The task is to find, among 11 crystals that contain cobalt, one whose density is 6.1 g/cm³ to within 0.5 g/cm³. Each candidate is calculated in turn with PBEsol in the unnamed code. We do know one thing in advance: the mean atomic mass of each candidate, listed below.

| candidate | mean atomic mass (u) |
|---|---|
| CoGe3 (Cu3Au type) | 69.21 |
| TaCo3 (Cu3Au type) | 89.44 |
| CoSi (P6/mmm) | 43.51 |
| ZnCo3C (Pm-3m) | 50.84 |
| Co2Si (Pnma) | 48.65 |
| CoW3 (P4mm) | 152.61 |
| NaCoBr3 (cubic perovskite) | 64.33 |
| TiCo3 (Cu3Au type) | 56.17 |
| Ti2Co (Fd-3m) | 51.56 |
| CoPt9Ir6 (Cm) | 185.50 |
| CoW3 (P4/mmm) | 152.61 |

Earlier results for crystals that contain cobalt show that those with a higher mean atomic mass mostly have a higher density. We use this to guide the choice. The first candidate is Co2Si, and its density comes out as 7.9 g/cm³. That is too high, so we turn to a crystal with a lower mean atomic mass: CoSi, with 43.51 u. It gives 5.9 g/cm³. So CoSi is the crystal we were looking for, with 5.9 g/cm³, found in two runs.